## Setting the band gap of ZnSiO3 (C2/m) by adjusting the strain along [010] under uniaxial stress

Here I determine the strain along [010] under uniaxial stress at which ZnSiO3 (C2/m) reaches a band gap of 5.12 eV, within 0.01 eV, by calculation with GLLB-SC in GPAW 26.7.0. I did not relax the structures again, as this had been done beforehand with PBEsol. For the calculations, I am limited to -2.25, -1.5, -0.75 and 0 %.

Starting at 0 %, I get 5.24 eV. Starting from the extreme setting gave a value that is too high, so I move inward to -1.5 %. The result is 5.16 eV. A straight line through the last two runs reaches the target at about -2.25 %. The nearest available setting is -2.25 %, which gives 5.12 eV. This satisfies the tolerance, so no further run is needed.